### Setting the band gap of As2S3 (single layer) by adjustment of the strain along the line at right angles to a shortest lattice vector under uniaxial stress

The question is at which strain along the line at right angles to a shortest lattice vector under uniaxial stress the band gap of As2S3 (single layer) reaches 2.183 eV, to within 0.005 eV. Calculations with GPAW at the PBEsol level are used to answer it. Calculations are, however, available only at -1, 0, +1 and +2 %, so the answer must be drawn from these settings alone.

Starting at 0 %, one obtains 2.121 eV. To learn how the value responds, a second calculation is carried out at +1 %, the first having come out too low. It yields 2.159 eV.

A straight line through the last two runs reaches the target at about +1.6 %. The nearest available setting is +2 %, which gives 2.183 eV. The target of 2.183 eV is thereby met to within the tolerance, and the search stops here.